## Tuning the volume per atom of SnPbO3 (Amm2) through the biaxial strain in the (010) plane

This search seeks the biaxial strain in the (010) plane for which the volume per atom of SnPbO3 (Amm2) equals 13.98 Å³ within 0.02 Å³. All runs are PET-MAD-S 1.6 calculations in UPET. Only the settings 0, +0.75, +1.5 and +2.25 % are available for calculation.

At 0 %, the first run yields 13.84 Å³.

The last result was too low. The relevant physical fact is that stretching a crystal usually gives it more volume. Accordingly, +0.75 % was chosen next. This run gave 13.98 Å³. This is within the tolerance. The search is complete.